The task is to find the biaxial strain in the (001) plane that brings the volume per atom of Ba3ZrSn2O9 (P4/mmm) to 14.701 Å³ within 0.050 Å³. To this end, calculations were performed with rigid-ion Morse in LAMMPS. The available settings are limited to -1.2, 0, +1.2 and +2.4 %, and calculations at intermediate values are not possible.

The initial run was made at 0 % and produced 14.306 Å³. Because stretching a crystal usually gives it more volume, a value that is too low indicates which side of the range to pursue. The run at +1.2 % was chosen on that basis and yields 14.545 Å³. A straight line through the last two runs reaches the target at about +2.0 %. The nearest available setting is +2.4 %, which gave 14.793 Å³. No setting meets the tolerance. The neighbouring settings +1.2 % and +2.4 % give results on either side of the target of 14.701 Å³, but neither lies close enough to it. The closer of the two is +2.4 %, at 14.793 Å³. Linear interpolation between the two results places the target at approximately +2.0 %.

All of the runs discussed in this section are collected below in chronological order.

```
strain (%),volume per atom (Å³)
0,14.306
1.2,14.545
2.4,14.793
```